At which thickness of a film with (101) faces does the minimum direct gap of PtS (P4_2/mmc) come to 0.456 eV, give or take 0.005 eV? We answer this with PBEsol runs in VASP. The available settings are limited to 9, 12.1, 15.1 and 18.1 Å, and the answer must be sought among these.

First run at 9 Å: 0.613 eV.

Since the first run already used an extreme setting and its value was too high, the search can only move one way. 15.1 Å is next and gives 0.459 eV.

That matches 0.456 eV within the tolerance. Search finished.